### Crystals that contain tellurium screened by Young's modulus

Aim: to find which of 9 crystals that contain tellurium has a Young's modulus of 51 GPa, within 1 GPa. The Young's modulus is calculated with Stillinger-Weber in LAMMPS 22 Jul 2025, one candidate at a time. Earlier calculations give the following values of mean nearest-neighbour distance for the candidates.

```
candidate      structure  mean nearest-neighbour distance (Å)
ZnTe         zinc blende                                2.642
Zn3Te2Se          P6_3mc                                2.547
Hg6Te2SeS3          P3m1                                2.593
Hg3TeSe2            P3m1                                2.659
CdHg7Te2S6          P3m1                                2.562
Zn3Cd2Te4Se         Imm2                                2.646
Cd2TeS               R3m                                2.613
CdHgTeS             P3m1                                2.602
ZnCd4TeS4          I-4m2                                2.510
```

Within crystals that contain tellurium, the mean nearest-neighbour distance and the Young's modulus have so far tended to move in opposite directions, those with a larger mean nearest-neighbour distance mostly having a lower Young's modulus. This informs the selection.

Candidate 1: Cd2TeS. Result: 67 GPa. The result exceeds the target. The next candidate therefore has a larger mean nearest-neighbour distance: Hg3TeSe2 (2.659 Å), which gives 44 GPa. Estimate (straight line through the last two results): mean nearest-neighbour distance about 2.645 Å. Nearest remaining: Zn3Cd2Te4Se (2.646 Å). Result: 57 GPa. No crystal was found to meet the target of 51 GPa. According to the rule governing the search and the values obtained so far, the required mean nearest-neighbour distance lies between 2.646 Å and 2.659 Å, and none of the untried candidates lies within that span. Closest recorded value: 57 GPa, for Zn3Cd2Te4Se.